This search goes through 14 films that contain silicon, calculating one surface energy at a time with r2SCAN in GPAW, until one comes within 0.070 J/m² of 0.985 J/m². For each candidate we already have the mean nearest-neighbour distance from previous calculations:

| candidate | crystal structure | film | mean nearest-neighbour distance (Å) |
|---|---|---|---|
| BeSiAs2(110) | I-42d | 7.5 Å | 2.2554 |
| HfVSi(100) | P4/nmm | 5.4 Å | 2.5695 |
| HfTa2Si6(001) | C222 | 13.3 Å | 2.5800 |
| FeSi(110) | CsCl type | 13.5 Å | 2.3411 |
| CrSi2(0001) | P6_422 | 6.3 Å | 2.4031 |
| W2Si3Ge(010) | Amm2 | 6.9 Å | 2.5205 |
| W2MoSi6(001) | C222 | 13.2 Å | 2.4997 |
| CoNiSiGe(110) | Pmm2 | 8.9 Å | 2.3202 |
| CoSi2(111) | fluorite | 18.4 Å | 2.2984 |
| Hf3Si2(100) | P4/mbm | 14.0 Å | 2.6149 |
| HfReSi(10-10) | P-62m | 6.0 Å | 2.5483 |
| ZrTiSi2Ge2(100) | C2 | 8.7 Å | 2.5705 |
| TiTaSi4(110) | F222 | 6.2 Å | 2.4418 |
| Pt2SiGe(100) | Pmn2_1 | 3.6 Å | 2.4371 |

For films that contain silicon, a larger mean nearest-neighbour distance has mostly gone together with a higher surface energy in earlier results, and this helps us decide which candidate to try. For TiTaSi4(110), the first candidate, the calculated surface energy is 2.556 J/m². The value lies above the target. We therefore choose a crystal with a smaller mean nearest-neighbour distance, namely BeSiAs2(110) (2.2554 Å), which gives 0.990 J/m². This crystal is the one we were looking for, so the search ends after two runs.